At which pressure does the Fermi velocity of CoPd (R-3m) equal 3.543 ×10⁵ m/s, within 0.009 ×10⁵ m/s? LDA calculations in GPAW 26.7.0 are used to answer this. The calculations used crystal structures relaxed with PBEsol. Runs are available at 0, 3, 6, 9 and 12 GPa and at no intermediate or further settings.

At 3 GPa, the first calculation gives 3.590 ×10⁵ m/s.

This is too high. Since one run does not show which direction to go, a second run is made at 9 GPa. It gives 3.683 ×10⁵ m/s.

The straight line through the two most recent results crosses the target at about 0.0 GPa. At 0 GPa, the nearest setting available, the result is 3.539 ×10⁵ m/s.

This is within the tolerance, so the search ends after three runs.

For reference, the runs described above are collected in the table below in the order in which they were made.

\begin{tabular}{lr}
\hline
pressure (GPa) & mean Fermi velocity (×10⁵ m/s) \\
\hline
3 & 3.590 \\
9 & 3.683 \\
0 & 3.539 \\
\hline
\end{tabular}